**Selection of crystals of four elements by minimum direct gap**

Which of 11 crystals of four elements has a minimum direct gap of 10.390 eV, to within 0.200 eV? To answer this, the minimum direct gap is calculated for individual candidates in turn, using PBE0@PBE in GPAW 26.7.0. The crystal structures used here had previously been relaxed with PBE. Known values of the mean atomic mass for the candidates are as follows.

```
candidate   structure  mean atomic mass (u)
AlGa2InO6          R3                    38
Zn3CdTeSe3       Pmm2                    84
GaInAsP          P3m1                    73
LiNbWO6            R3                    42
KHf2BiO6         Pmm2                    70
SrAgOF         P4/nmm                    58
KTa2HO6            R3                    50
AlIn2As2P          Cm                    73
Na2SbH2I           Pm                    49
MgBeCd2Te4         Cm                    96
SrBPF10         P-62m                    25
```

Among crystals of four elements, a higher mean atomic mass has in earlier results mostly gone with a smaller minimum direct gap. The choice of candidates is guided accordingly.

For KHf2BiO6, the first candidate, the calculated minimum direct gap is 5.471 eV. The result lies below the target, so AlGa2InO6 is taken next because of its lower mean atomic mass of 38 u. It gives 4.862 eV. Against the expected tendency, AlGa2InO6 gives a result further from the target. The mean atomic mass evidently does not determine the outcome on its own, and the search proceeds. With the result too low, a candidate with a lower mean atomic mass is selected, namely SrBPF10 at 25 u. It yields 10.517 eV. This crystal meets the target of 10.390 eV within the tolerance and is the one sought.